Candidates from crystals of space group C2/m with a prescribed effective hole mass

Which of 10 crystals of space group C2/m has an effective hole mass of 0.52 mₑ within 0.06 mₑ? To answer this, candidates were calculated one after another using r2SCAN as implemented in VASP.

Earlier calculations provide the band gap for every candidate. These values are collected in the following table.

\begin{tabular}{lr}
\hline
candidate & band gap (eV) \\
\hline
YSc2AlInN5 & 1.5 \\
RbAuI3 & 0.8 \\
Y2Sc4Al3InN10 & 1.4 \\
Mg3Zn2Pb3S8 & 1.3 \\
ZrGe3O8 & 2.7 \\
Y2Ge2O7 & 4.7 \\
Mg3ZnW4N8 & 0.9 \\
ZrPtSn2S8 & 0.9 \\
Sr6Si2SO & 0.9 \\
LaYO3 & 4.4 \\
\hline
\end{tabular}

For crystals of space group C2/m, earlier calculations indicate that the effective hole mass is mostly larger where the band gap is larger. This relation informed the order in which candidates were examined.

1. Starting with Mg3ZnW4N8, the calculated effective hole mass is 0.43 mₑ.
2. This is too low, so a crystal with a larger band gap was chosen next: Mg3Zn2Pb3S8, with a band gap of 1.3 eV. It gives 0.38 mₑ.
3. The calculation for Mg3Zn2Pb3S8 runs counter to the rule of thumb, indicating that factors other than the band gap also play a role. Since the result is too low, a candidate with a larger band gap was selected, namely YSc2AlInN5 (1.5 eV), which gives 0.73 mₑ.
4. As the result exceeds the target, we turned to Y2Sc4Al3InN10, whose band gap is smaller (1.4 eV). The calculated value is 0.56 mₑ.

This crystal is therefore the one sought, and the search ends here.